Target effective electron mass of Cs3Sb2Cl9 (P321): determination of the pressure

Calculations with PBEsol in GPAW 26.7.0 determine the pressure at which the effective electron mass of Cs3Sb2Cl9 (P321) comes to 0.39 mₑ, within 0.01 mₑ. The accessible settings are limited to 0, 2, 4, 6 and 8 GPa.

The first run, at 0 GPa, gives 0.86 mₑ.

With the first run at an extreme setting giving too high a value, the search can continue on one side only. It continues with 4 GPa, which gives 0.39 mₑ.

This meets the target within the tolerance, and no further runs are needed.